# Finding a crystal with a given ionisation energy among films that contain gallium

To find which of 14 films that contain gallium reaches an ionisation energy of 5.5 eV within 0.1 eV, candidates are calculated in turn with PBE in the unnamed plane-wave code.

Previous calculations supply the band gap of all candidates, as shown in the table below.

```
candidate          crystal structure                     film  band gap (eV)
GaInSe3(11-20)                   R3c                   10.2 Å            0.6
Al3Ga3Sb2As4(010)                 Cm                   18.8 Å            0.6
AlGa5N6(10-10)                  P31m                   14.4 Å            1.9
GaCuS2(100)                   Pmn2_1                    7.5 Å            1.2
GaInSb2(11-20)                   R3m                    6.8 Å            0.2
Al6GaIn2N9(11-20)                  –  10 Å, Ga at the surface            1.4
Ga4SbAs2P(010)                    Cm                    8.2 Å            1.0
AlGaAsN(11-20)                  P3m1                    5.4 Å            0.5
Ga3As2P(100)                    Imm2                    8.0 Å            1.1
GaSb(110)                zinc blende                   11.0 Å            0.4
Ga5As4P(11-20)                   R3m                    8.1 Å            1.1
GaIn3N4(010)                      Cm                    5.2 Å            0.4
Ga4SbAsP2(11-20)                 R3m                   10.2 Å            0.7
Al2GaAsP2(010)                  Imm2                   17.8 Å            1.0
```

In earlier results for films that contain gallium, candidates with a larger band gap have mostly had a higher ionisation energy. This is used here to narrow the choice. The first candidate is GaCuS2(100), and its ionisation energy comes out as 5.3 eV. The value is below the target. The next candidate therefore has a larger band gap: Al6GaIn2N9(11-20), at 1.4 eV, gives 5.5 eV. The result falls within the tolerance, so this crystal is the one sought, found after two runs.